Target: a longitudinal speed of sound of 5.139 km/s, within 0.100 km/s. Candidates: 11 crystals that contain zirconium. Method: PBEsol in VASP, one candidate at a time.

Below is the mean nearest-neighbour distance for each candidate. These values come from earlier calculations.

| candidate | mean nearest-neighbour distance (Å) |
|---|---|
| ZrTaC2 (P4/mmm) | 2.2647 |
| ZrNi4Cu (F-43m) | 2.4705 |
| SrZr2PbO6 (Cmmm) | 2.1942 |
| ZrCd3 (Cu3Au type) | 3.0714 |
| Zr2HfCN2 (I4/mmm) | 2.2746 |
| ZrSiO4 (I4_1/a) | 1.7403 |
| ZrHfTiSiO8 (P2) | 1.8787 |
| ZrAlC2 (P4/mmm) | 2.2130 |
| Zr3InN4 (Pm-3m) | 2.2988 |
| Zr2AlSb3 (P-4m2) | 2.8906 |
| PbZrO3 (cubic perovskite) | 2.2431 |

Among crystals that contain zirconium, a larger mean nearest-neighbour distance mostly goes with a lower longitudinal speed of sound. Earlier results show this, and the search uses it. The search begins with PbZrO3, which gives 5.880 km/s. The result is above the target. Next is ZrNi4Cu, whose mean nearest-neighbour distance is larger, at 2.4705 Å. It gives 6.032 km/s. ZrNi4Cu goes the wrong way. The mean nearest-neighbour distance alone does not decide the result. We continue. As the result is above the target, the next candidate should have a larger mean nearest-neighbour distance. Zr2AlSb3, at 2.8906 Å, comes out at 5.180 km/s. This crystal is the match. The search took three runs.